At which biaxial strain in the (0001) plane does the minimum direct gap of KNbO3 (R3m) reach 4.741 eV, within 0.010 eV? Calculations with HSE06@PBE in GPAW 26.7.0 answer this. Relaxation of the crystal structures had been done with PBEsol before the present calculations. Calculations can be done at -2.25, -1.5, -0.75 and 0 % and at no other setting.

Starting at 0 %, the result is 4.826 eV. A value that is too high at the outermost setting leaves a single direction open. The search therefore continues with -1.5 % and obtains 4.665 eV. The last two runs, joined by a straight line, point to about -0.79 %. At -0.75 %, the nearest setting available, the result is 4.744 eV. The result lies close enough to 4.741 eV, so the search stops after three runs.